### Screening crystals of space group C2/c by effective electron mass

Sought is a crystal among 11 crystals of space group C2/c whose effective electron mass lies within 0.02 mₑ of 0.14 mₑ. Calculations use LDA in VASP, one candidate after another.

Known band gaps of the candidates, from earlier calculations, are listed below.

```
candidate  band gap (eV)
SbPO5              3.006
K2Pb2Se5           0.795
K2Ge2Se5           1.158
PtAs2              0.342
PdAs2              0.339
CaCdSi2O6          3.600
Li2TaNbO6          3.641
BaSe2              0.405
BaS2               1.409
CaMgSi2O6          5.248
K2Sn2Se5           0.815
```

To choose the next candidate, use the trend seen earlier for crystals of space group C2/c: those with a larger band gap mostly have a larger effective electron mass. First comes SbPO5. Its effective electron mass is 0.67 mₑ. Since the value is too high, the search moves to a smaller band gap. The choice is BaSe2 (0.405 eV), which gives 0.14 mₑ. That matches the target of 0.14 mₑ, and the search stops after two runs.